We seek the pressure at which V (bcc) has a mean nearest-neighbour distance of 2.5517 Å, to within 0.0020 Å, and determine it with PBEsol calculations in VASP. For this question the available settings are 0, 3, 6 and 12 GPa, and the answer must be drawn from among them.

Starting at 0 GPa, we find 2.5633 Å. The value so far is too high. Since pressure usually brings the atoms closer together, the next setting lies on the side that corrects this, and it is 6 GPa. It gives 2.5387 Å. The last two runs, joined by a straight line, point to roughly 2.8 GPa. At 3 GPa, the nearest available setting, the result is 2.5506 Å. With this result inside the tolerance, the search is complete. It took three runs.